Task: among 9 crystals of space group Cm, find one whose volume per atom is 24.651 Å³, within 0.600 Å³. Candidates are computed one after another. We use r2SCAN in the unnamed code. The mean atomic mass is known for all candidates. The table gives it.

```
candidate    mean atomic mass (u)
GaCd2AgSeS3                 72.20
ZrSn3O8                     47.95
CsLaZrHfO6                  63.75
Mg5HgSe2S4                  50.69
HgSnPb2                    183.42
In6SbAsP4                   84.12
YAlGa2O6                    35.13
PdPt3Si4                   100.50
TiTaNb2O8                   45.22
```

The choice rests on earlier results for crystals of space group Cm. There, a higher mean atomic mass mostly comes with a larger volume per atom.

The search begins with In6SbAsP4. It gives 27.604 Å³.

Too high. The next candidate needs a lower mean atomic mass. We take CsLaZrHfO6, at 63.75 u. The result is 14.518 Å³.

A linear estimate asks for a mean atomic mass of about 79.52 u. Of the remaining crystals, GaCd2AgSeS3 is nearest, with 72.20 u. This gives 24.232 Å³.

This crystal fits. The search is complete after three runs.